**The biaxial strain in the (001) plane required for a chosen minimum direct gap in AlHO2 (Pmn2_1)**

The minimum direct gap of AlHO2 (Pmn2_1) depends on the biaxial strain in the (001) plane. We seek the setting that gives 5.5 eV, within 0.1 eV, using calculations with PBE in CP2K. Only the settings -1.5, 0, +1.5 and +3 % may be used for runs. Intermediate values are not accessible.

Starting at +3 %, we obtain 5.1 eV. The first run was placed at one end of the range of settings, and its result came out too low. Only settings on one side are left to try, so the search moves to 0 %, which gives 5.7 eV. A straight line through the last two runs reaches the target at about +1.0 %. The nearest available setting is +1.5 %, which gives 5.4 eV. The result is within the tolerance, so the target of 5.5 eV is met and no further runs are needed.